# A target maximum atomic spin moment among crystals that contain chromium

The aim is a maximum atomic spin moment of 2.8 μB (within 0.1 μB) among 8 crystals that contain chromium. PBEsol calculations in Quantum ESPRESSO treat one candidate at a time.

The table below lists the mean nearest-neighbour distance of each candidate, known from earlier calculations.

| candidate | structure | mean nearest-neighbour distance (Å) |
|---|---|---|
| BaCrSb2 | I4/mmm | 2.983 |
| CrPbO4 | Cmmm | 1.948 |
| Cr2NiO4 | spinel | 1.951 |
| TaNbCrN3 | Imm2 | 2.101 |
| CrGe | zinc blende | 2.381 |
| Ti2NbVCr2N6 | P-3m1 | 2.065 |
| CaLiCrF6 | P-31c | 1.959 |
| Zr5CrN6 | Pmmm | 2.218 |

Earlier results for crystals that contain chromium indicate that those with a larger mean nearest-neighbour distance mostly have a larger maximum atomic spin moment, which is used to guide the search.

First in line is CrPbO4, with a maximum atomic spin moment of 1.7 μB. Since the value is too low, BaCrSb2 is tried next, having a larger mean nearest-neighbour distance of 2.983 Å. It yields 3.1 μB. Since the value is too high, CrGe is tried next, having a smaller mean nearest-neighbour distance of 2.381 Å. It yields 2.1 μB. The search concluded without a match. Based on the results obtained and the rule guiding the selection, the desired crystal should have a mean nearest-neighbour distance between 2.381 Å and 2.983 Å, yet none of the remaining untried candidates falls within this range. The closest computed value, 3.1 μB, was found for BaCrSb2.